The aim of this search is to find the shear strain between [11-20] and [0001] at which the mean nearest-neighbour distance of ZnS (R3m) reaches 2.3534 Å, within 0.0005 Å. The question is answered with PBE calculations in VASP. Only the settings 0, +1.5, +3 and +4.5 % are available for the runs.

At +4.5 %, the first run gives a value of 2.3497 Å. With the first run at an extreme setting and its value too low, all remaining choices lay on one side. Of these, +3 % was taken next. Its result was 2.3522 Å.

This moved towards the target without reaching it. Continuing in the same direction, a run at +1.5 % gives 2.3548 Å. The closest result is that of +3 %, with 2.3522 Å. It belongs to one of the two neighbouring settings +1.5 % and +3 %, whose results enclose the target of 2.3534 Å without either falling within the tolerance. A straight line between them reaches the target at about +2.3 %.